**Finding the right pressure for a chosen lattice parameter c in NaYF4 (R-3m)**

The goal is a lattice parameter c of 17.807 Å for NaYF4 (R-3m), give or take 0.050 Å. The question is what pressure gets there. We use LDA calculations in GPAW 26.7.0 to find out. Runs were possible at a fixed set of settings only. These were 0, 2.5, 5 and 7.5 GPa.

The search begins at 0 GPa, with a result of 18.228 Å. It is known that pressure usually shortens the lattice parameters. With the value too high, the search turns to 5 GPa. The result there is 17.500 Å. Fitting a straight line to the last two runs gives about 2.9 GPa. So the next run is at 2.5 GPa. It gives 17.825 Å. This is close enough to the target of 17.807 Å. The search stops after three runs.